Here we search for the pressure that gives Rh (fcc) a mean nearest-neighbour distance of 2.668 Å, within 0.001 Å. Each run is a calculation with PBEsol in ABINIT. One practical point before we go on: calculations can be done only at 0, 2, 4, 6 and 8 GPa.

Our first run is at 0 GPa. It gives 2.674 Å. The current result is too high. We can use what we know, namely that pressure usually brings the atoms closer together, to pick 2 GPa as the next setting. It gives 2.668 Å. That is close enough to the target of 2.668 Å, so the search stops here after two runs.